Search of crystals of four elements for a specified value of bulk modulus

Calculations with PET-OMAD-S in UPET are carried out on 16 crystals of four elements, one at a time, to find one with a bulk modulus of 277 GPa, within 8 GPa.

Earlier calculations provide the volume per atom for every candidate, as summarised in the following table.

| candidate | structure | volume per atom (Å³) |
|---|---|---|
| ZrTiMo2Si4 | Pm | 14.7 |
| Cd2Hg2Te3Se | R3m | 33.0 |
| Na2Nb3TeS6 | P-62m | 20.4 |
| Ca2ZnWO6 | Fm-3m | 12.0 |
| AlGaCu2Se4 | I-4 | 21.4 |
| ZrHfPd2Si4 | Pm | 15.8 |
| Al3NiIrRu | P4mm | 12.8 |
| Si6GeSn4C | C2 | 22.4 |
| Zn3CdTe2Se2 | Pm | 26.6 |
| Zr2HfIn3C6 | Pm | 13.1 |
| Mg2SiGeN4 | Pc | 11.2 |
| Al2GaInP4 | P-42m | 21.5 |
| Zr3Hf5C2N6 | Pm | 11.8 |
| Zr3Ta2MoC6 | P3m1 | 11.6 |
| Zn8Te4Se3S | I-4m2 | 24.7 |
| TiNbCN | P4/mmm | 10.2 |

Among crystals of four elements, a larger volume per atom has mostly been found together with a lower bulk modulus in earlier results, and the search is directed accordingly.

The first calculation is carried out for ZrTiMo2Si4 and yields a bulk modulus of 176 GPa. The value lies below the target. The search therefore moves to TiNbCN, whose volume per atom of 10.2 Å³ is smaller, and obtains 275 GPa. This crystal meets the criterion, and no further candidates need to be examined.